This run series determines the biaxial strain in the (0001) plane at which the density of TiMoN2 (P-6m2) reaches 7.25 g/cm³, within 0.01 g/cm³. Each run is an r2SCAN calculation in VASP. The available settings are limited to -1.5, -1, -0.5 and 0 %.

The first run is at −1 %. It gives 7.29 g/cm³. The value so far is too high. Since stretching a crystal usually lowers its density, the next setting is taken from the side this points to. That setting is 0 %. It gives 7.22 g/cm³. A linear estimate from the last two runs puts the target near −0.43 %. The closest setting that can be used is −0.5 %. It gives 7.25 g/cm³. This value lies within the tolerance. The search is complete after three runs.

The table that follows gives all runs in the sequence in which they were carried out.

```
strain (%)  density (g/cm³)
−1                     7.29
0                      7.22
−0.5                   7.25
```